# Search over biaxial strain in the (001) plane for a given band gap of W2Mo2Se5S3 (Pm)

Task: set the biaxial strain in the (001) plane so that the band gap of W2Mo2Se5S3 (Pm) is 1.202 eV, within 0.008 eV. Method: HSE06@PBE. Program: GPAW 26.7.0. Before these calculations, the structures had been relaxed with PBE+D3(BJ). The choice of setting is limited to -2.4, -1.2, 0, +1.2 and +2.4 %.

First run at 0 %. Result: 1.185 eV.
The result lies below the target. A second run at +2.4 % is needed to find the direction. It gives 1.085 eV.
The value moved away from the target. So the next run goes the other way, to -1.2 %. It gives 1.223 eV.
Settings -1.2 % and 0 % are neighbours. Their results bracket 1.202 eV, but neither lies within the tolerance. No setting in between is available. Best result: 0 %, with 1.185 eV. Estimate from a straight line: about -0.5 %.